**Setting the change in volume per atom of Ba2SrO3 (Cmcm) by pressure**

We want the pressure at which Ba2SrO3 (Cmcm) has a change in volume per atom of -1.69 %, give or take 0.20 %. I used r2SCAN+D3(BJ)+SOC in the unnamed plane-wave code to find it. Any run would have to use one of 1.5, 3, 4.5 and 6 GPa.

At 3 GPa, the first result is -3.44 %. The result falls short of the target. One run can't tell me which way to move, so I tried 1.5 GPa as well. It came out at -1.80 %. That is within the tolerance, so the search stops here.